## Finding the share of Bi replaced by Sb that gives ZrCoBi (half-Heusler) the required mean nearest-neighbour distance

We want the share of Bi replaced by Sb at which ZrCoBi (half-Heusler) has a mean nearest-neighbour distance of 2.6580 Å, to within 0.0030 Å. The runs below use PBE in VASP. Keep in mind that the calculations are available at 0, 25, 50, 75 and 100 % and at no other settings.

We start at 0 %. This gives 2.6948 Å. Starting from an extreme setting, the first result was too high. Settings on that side are exhausted by definition, so we move inward to 25 %. The result there is 2.6683 Å. The direction was right, but the step was too short. The next run, further on at 50 %, gives 2.6593 Å. This falls inside the tolerance, so no further runs are needed. In total the search took three runs.